**Volume per atom of Al4CoCu2Pt (Cmmm) as a function of biaxial strain in the (100) plane**

Target for Al4CoCu2Pt (Cmmm): volume per atom of 12.78 Å³, tolerance 0.01 Å³. The setting varied is biaxial strain in the (100) plane. Calculations use PBEsol in VASP. Runs are possible only at -2, -1, 0, +1 and +2 %.

First run at 0 % gives 12.86 Å³. As stretching a crystal usually gives it more volume, a value that is too high calls for a step toward -1 %. That run gives 12.81 Å³.

Drawing a line through the last two results gives about -1.6 %. At -2 % the result is 12.78 Å³. This result is close enough to 12.78 Å³, and the search ends.